Goal: find which of 12 films with (110) faces that contain palladium comes to a net spin moment per atom of 1.593 μB, within 0.060 μB. I ran PBEsol in VASP, one candidate after another.

The density of states near the Fermi level of each candidate is already known from earlier calculations, and I list it in the table below.

| candidate | crystal structure | film | DOS within 0.2 eV of the Fermi level (states/eV per atom) |
|---|---|---|---|
| NiCuPd2(110) | – | 8 Å, Cu at the surface | 1.5 |
| Mn2NiPd(110) | P4/mmm | 8.1 Å | 0.6 |
| FeCoPd(110) | I4mm | 7.8 Å | 1.1 |
| VMnNiPd(110) | – | 8 Å, V at the surface | 1.2 |
| Fe2PdPt(110) | Pmmm | 6.5 Å | 0.9 |
| FePd(110) | P4/mmm | 9.4 Å | 0.9 |
| Co2Pd(110) | I4/mmm | 7.4 Å | 1.1 |
| MnCoNiPd(110) | – | 8 Å, Co at the surface | 1.1 |
| Ni6PdPt(110) | – | 8 Å, Pt at the surface | 1.8 |
| MnCrNiPd(110) | – | 8 Å, Cr at the surface | 1.2 |
| FePdRh2(110) | – | 8 Å, Fe at the surface | 1.4 |
| Ni6AuPd(110) | – | 8 Å, Au at the surface | 1.7 |

The choice follows a trend seen earlier among films with (110) faces that contain palladium, where a higher density of states near the Fermi level mostly goes with a smaller net spin moment per atom.

For Ni6PdPt(110), the first one I calculated, the net spin moment per atom is 0.611 μB. That is too low, so next is a crystal with a lower density of states near the Fermi level: VMnNiPd(110), with 1.2 states/eV per atom. It gives 1.504 μB. Too low. I moved to FeCoPd(110), whose density of states near the Fermi level is lower at 1.1 states/eV per atom, and got 1.652 μB. FeCoPd(110) meets the target with 1.652 μB, after three runs.